The question here is at which biaxial strain in the (001) plane the strain normal to the plane of Si5Pb3 (Pmm2) reaches -1.94 %, within 0.20 %. I answered it with PBEsol calculations in the unnamed code. Keep in mind that we can run it at -2, -1, +1 and +2 %, and at no other setting.

The first setting tried was +1 %, and it gave -1.25 %.

Up to now the value is too high. It is known that a crystal that is stretched in a plane usually gets thinner across it. Following that, the search moves on to +2 %, where the result is -2.47 %.

Neither +1 % nor +2 % gives a result within the tolerance, although they are neighbouring settings and -1.94 % lies between their results. Of the two, +2 % comes closest, at -2.47 %. Drawing a straight line between the two results puts the target at about +1.6 %.